This section asks one question. What biaxial strain in the (001) plane gives Si2Sn (I-4m2) a volume per atom of 24.123 Å³, within 0.040 Å³? Runs with PBEsol in GPAW settle it. We can compute results at -2.25, -1.5, -0.75 and 0 %, and at no other setting.

At −1.5 %, the first run yields 24.003 Å³.

A value that is too low calls for a change of setting. Since stretching a crystal usually gives it more volume, the change went toward −0.75 %. This gave 24.214 Å³.

The search stops here with no match. The results for −1.5 % and −0.75 % enclose the target of 24.123 Å³, but neither is close enough. Of the two, −0.75 % is closer, with 24.214 Å³. A linear estimate puts the target at about −1.07 %.